Reaching a target lattice parameter a in Zr3HfS8 (P-4m2) by adjusting the pressure

At what pressure does the lattice parameter a of Zr3HfS8 (P-4m2) come to 4.3236 Å, within 0.0030 Å? Calculations with PBEsol in VASP answer this. The available settings are limited to 0, 1.5, 3 and 6 GPa.

At 0 GPa, the first calculation yields 4.3576 Å. Our current value is too high, and pressure usually shortens the lattice parameters. The search therefore moves to 1.5 GPa, which gives 4.3396 Å. A linear estimate from the last two runs points to about 2.8 GPa. The nearest setting we can use is 3 GPa, and it gives 4.3226 Å. The result is close enough to the target, so we are done after three runs.